For Ag3Pt (Cu3Au type), the biaxial strain in the (001) plane giving a density of 13.24 g/cm³ within 0.01 g/cm³ is sought through PET-OMAD-S calculations in UPET 0.3.1. Runs are available at 0, +0.75, +1.5 and +2.25 % and at no intermediate values.

We start at 0 % and obtain 13.40 g/cm³. At this stage the result is too high. It is known that stretching a crystal usually lowers its density. The search therefore moves to +0.75 %, which yields 13.35 g/cm³. Linear estimation from the last two points suggests about +2.40 %, so +2.25 % is run next, yielding 13.24 g/cm³. This lies within the tolerance of the target, so the search ends after three runs.

Below, the runs appear in the order in which they were made.

```
strain (%),density (g/cm³)
0,13.40
0.75,13.35
2.25,13.24
```